The mean nearest-neighbour distance of Ge (diamond) depends on the share of Ge replaced by Si. Which share of Ge replaced by Si gives 2.4078 Å, within 0.0030 Å? Tersoff calculations in LAMMPS 22 Jul 2025 are used to find out. Runs are available only at 0, 37.5, 50, 75 and 100 %.

At 0 %, the first run gives 2.4495 Å. The first run used the setting at the end of the range, and its value was too high. Only settings on one side remain. The next run uses 50 % and gives 2.3996 Å. A linear estimate from the last two runs puts the target at about 42 %. The next run is at 37.5 %, the nearest setting. Result: 2.4076 Å. That is close enough to 2.4078 Å. Search done after three runs.